Runs with rigid-ion Morse in LAMMPS 22 Jul 2025 are used to find the biaxial strain in the (001) plane that brings the mean nearest-neighbour distance of MgTi2O5 (Cmcm) to 1.875 Å, within 0.002 Å. Calculations are available only at -2, -1, 0, +1 and +2 %.

The search starts at 0 %, which gives 1.886 Å. -2 % comes next and gives 1.865 Å. It was chosen because the value so far is too high and stretching a crystal usually moves its atoms apart. By a straight line through the last two points the target lies at about -1.0 %. The run at -1 %, nearest to it, gives 1.875 Å. The result is within the tolerance, and no further run is needed.